At which pressure does the minimum direct gap of Rb2SnBr6 (Fm-3m) reach 0.935 eV, within 0.020 eV? This is determined by calculations with PBEsol in Quantum ESPRESSO 7.5. No settings other than 0, 1, 2, 3 and 4 GPa can be run.

The first run is made at 0 GPa. Result: 1.104 eV. Since the first run, at the outermost setting, came out too high, the search is confined to the settings on one side of it. The next run, at 1 GPa, gave 0.926 eV. The value is within the tolerance, and the search was stopped here, after two runs. Interpolation between the runs puts the exact value of 0.935 eV at about 0.95 GPa.